Finding the strain along [110] under uniaxial stress that gives BAs (zinc blende) the wanted density

At which strain along [110] under uniaxial stress does the density of BAs (zinc blende) reach 5.509 g/cm³, within 0.004 g/cm³? To answer this, we ran GFN1-xTB calculations in tblite. Keep in mind that results exist only at -2.25, -1.5, -0.75 and 0 %.

At 0 %, the first result is 5.451 g/cm³. So far the result is too low. We know that stretching a crystal usually lowers its density, so the search moves to -0.75 %. That run gives 5.479 g/cm³. Going by a straight line through the last two runs, the target should be at about -1.55 %. Running at the nearest setting, -1.5 %, gives 5.507 g/cm³. This is close enough to the target of 5.509 g/cm³, and the search ends after three runs.

Here are all the runs described above, in the order they were made.

```
strain (%)  density (g/cm³)
0                     5.451
-0.75                 5.479
-1.5                  5.507
```